We seek the biaxial strain in its plane at which NbSe2 (single layer) has a work function of 5.63 eV. A deviation of 0.01 eV is accepted. The work function is calculated with PBE, using GPAW 26.7.0. Calculations are available only at the following settings: -2.4, -1.2, 0, +1.2 and +2.4 %.

A first calculation at 0 % yields 5.54 eV. The result lies too low. A single run cannot tell us the direction. A second run at +1.2 % gives 5.59 eV. On a linear estimate, the target lies at about +2.2 %. The nearest setting we can use is +2.4 %. There the value is 5.63 eV. That value falls within the tolerance, and the search stops here.